### Search among crystals of space group Cmcm that contain oxygen for a given longitudinal speed of sound

Which of 9 crystals of space group Cmcm that contain oxygen has a longitudinal speed of sound of 3.768 km/s within 0.100 km/s? Longitudinal speed of sound is calculated one candidate at a time with SevenNet-l3i5 in SevenNet 0.13.0.

Below are the volumes per atom of all candidates, as calculated earlier.

```
candidate,volume per atom (Å³)
MgHf2O5,13.5
ZnSi2O5,9.9
Hf2ZnO5,13.7
SrZnTeO,22.5
CaHf2O5,14.7
CaIrS2O,16.9
ZnGe2O5,11.2
YBiSeO2,18.8
MgGe2O5,11.1
```

The search is guided by earlier results for crystals of space group Cmcm that contain oxygen: where the volume per atom is larger, the longitudinal speed of sound is mostly lower.

The first candidate, ZnGe2O5, gives 6.770 km/s. Above the target, so a larger volume per atom is tried next. YBiSeO2, at 18.8 Å³, gives 3.809 km/s. This crystal is the one looked for, and the search ends here.